**On the thickness of a film with (10-10) faces required for a given electron affinity of LiI (wurtzite)**

The question considered here is which thickness of a film with (10-10) faces gives LiI (wurtzite) an electron affinity of 2.216 eV, to within 0.010 eV. It is answered with PBE+D2 calculations carried out in ABINIT. The structures used here are those obtained from a previous relaxation with PBE. The set of settings at which calculations were possible is limited to 4, 7.9, 11.9 and 15.8 Å.

Calculated at 4 Å, the value is 1.868 eV.

A value that is too low at an extreme setting leaves only one direction open. Accordingly, 11.9 Å was examined next, and it gave 2.179 eV.

Since the last step fell short, the next run proceeds further in the same direction, to 15.8 Å. It gives 2.210 eV.

This value meets the target of 2.216 eV within the tolerance, so no further runs are required.